## The Debye temperature of crystals that contain phosphorus and a search for a target value

The question here is which of 11 crystals that contain phosphorus has a Debye temperature of 419.95 K, within 10.00 K. The Debye temperature is calculated one candidate at a time with PET-OMat-S+D3(BJ) in UPET. Earlier calculations give the mean nearest-neighbour distance for every candidate, as shown in the following table.

```
candidate,structure,mean nearest-neighbour distance (Å)
In3AsP2,Imm2,2.5656
AlGaInP3,Cm,2.3866
Ga5InP6,P3m1,2.3757
GaInBP3,P3m1,2.1922
Cs4CdAsP,R3m,3.1174
Ga4InAsP4,I-4,2.3868
In2AsP,R3m,2.5769
Al2GaP2N,P3m1,2.1521
GaP,zinc blende,2.3577
AlGa2SbP2,Cm,2.4014
AlGa2P2N,Cm,2.0790
```

Among crystals that contain phosphorus, the Debye temperature has mostly been found to decrease as the mean nearest-neighbour distance becomes larger in earlier results, so this helped decide which candidate to try next.

1. AlGa2P2N is calculated first, with a result of 499.80 K.
2. The value is too high. The next choice is therefore GaP, which has a larger mean nearest-neighbour distance of 2.3577 Å, and its result is 426.40 K.

This is within the tolerance of the target, so this crystal is the one that was looked for.